Screening films that contain zinc by electron affinity

The question is which of 16 films that contain zinc has an electron affinity of 2.47 eV, within 0.07 eV. The electron affinity is calculated with HSE06@PBE in GPAW, one candidate at a time. Structure relaxation was done earlier, with PBEsol.

Previous calculations provide the band gap for all candidates, as follows:

| candidate | crystal structure | film | band gap (eV) |
|---|---|---|---|
| ZnGaPS(11-20) | R3m | 7.6 Å | 2.9 |
| Zn5Si5C5S3O2(11-20) | – | 8 Å, O at the surface | 1.4 |
| Mg5ZnO6(100) | – | 13 Å, Mg at the surface | 4.9 |
| Na2ZnGeO4(110) | C222_1 | 10.9 Å | 4.4 |
| Zn2PI(11-20) | P3m1 | 6.1 Å | 2.9 |
| ZnP2(001) | P4_12_12 | 9.2 Å | 2.1 |
| ZnHgS2(11-20) | R3m | 7.9 Å | 2.4 |
| MgZnTe2(11-20) | R3m | 4.4 Å | 3.4 |
| ZnTe(11-20) | wurtzite | 8.6 Å | 3.0 |
| ZnSe(110) | – | 10 Å, Se at the surface | 2.8 |
| Zn3SeS2(010) | Imm2 | 11.6 Å | 3.1 |
| Zn2Te3O8(001) | C2/c | 11.5 Å | 4.8 |
| MgZn3S4(11-20) | P3m1 | 5.7 Å | 4.0 |
| ZnBeTeS(010) | Cm | 3.9 Å | 3.9 |
| Zn5Te4Se(100) | I-4 | 18.9 Å | 2.0 |
| MgZnHgS3(11-20) | P3m1 | 7.9 Å | 2.9 |

In earlier results for films that contain zinc, the electron affinity was mostly smaller where the band gap was larger. I took this as the guide for the search.

I started with MgZnHgS3(11-20). Its electron affinity comes out as 3.87 eV. Since the value is too high, the next choice is Mg5ZnO6(100), whose band gap is larger at 4.9 eV. The result is 1.56 eV. The last two results give a linear estimate of about 4.1 eV for the band gap. Among the remaining candidates, MgZn3S4(11-20) is nearest at 4.0 eV. It gives 2.96 eV. A linear estimate through the last two results puts the band gap at about 4.3 eV. The nearest remaining crystal, Na2ZnGeO4(110) at 4.4 eV, gives 2.45 eV. This is the crystal in question. The search is finished after four runs.